### Finding a target defect formation energy among boron interstitials in crystals that contain silicon

The aim is to find, among 9 boron interstitials in crystals that contain silicon, one with a defect formation energy of 1.518 eV (tolerance 0.100 eV). Each candidate is calculated in turn with r2SCAN in the unnamed plane-wave code. Each candidate already has a calculated maximum shift of a host atom from earlier work. These are the values:

```
candidate    crystal structure                                                                   defect  max. shift of a host atom (Å)
CoSi2                 fluorite                                         B interstitial, cell of 49 atoms                          2.310
CoSi                     P2_13                                         B interstitial, cell of 33 atoms                          0.305
HfTiMo2Si4                C2/m                                         B interstitial, cell of 33 atoms                          0.269
ZrSi2                     Cmcm                                         B interstitial, cell of 31 atoms                          0.270
TiSi                      Pnma                                         B interstitial, cell of 33 atoms                          0.229
Sc2AlSi2                P4/mbm                                         B interstitial, cell of 31 atoms                          0.079
ZrCuSi2                 P4/nmm  B interstitial, −1% biaxial strain in the (001) plane, cell of 33 atoms                          0.257
Co2Ni2Si7Ge               Fmm2                                         B interstitial, cell of 25 atoms                          0.484
ThIr2Si2                P4/nmm                                         B interstitial, cell of 31 atoms                          0.325
```

Among boron interstitials in crystals that contain silicon, a larger maximum shift of a host atom has mostly gone with a higher defect formation energy in earlier results, so the search uses that.

I started with the B interstitial in CoSi. Result: 3.358 eV.

Too high. Moving to a smaller maximum shift of a host atom, I ran the B interstitial in Sc2AlSi2 (maximum shift of a host atom 0.079 Å) and got 0.982 eV.

From a straight-line estimate the target should lie at a maximum shift of a host atom of about 0.130 Å. Next is the B interstitial in TiSi (0.229 Å), giving 1.460 eV.

That is close enough to 1.518 eV to be within the tolerance, so this crystal is the one sought.